Target: mean nearest-neighbour distance of Sc7InN8 (P2/m) equal to 2.2118 Å within 0.0009 Å, varying strain along [001] under uniaxial stress. Method PET-OMAD-S, code UPET. The setting can only take the values -3.6, -2.4, -1.2 and 0 %.

First run, at 0 %: 2.2234 Å.

The last value is too high, and stretching a crystal usually moves its atoms apart. The next setting is therefore -2.4 %, with a result of 2.2115 Å. That is within the tolerance of the target, so the search stops here after two runs.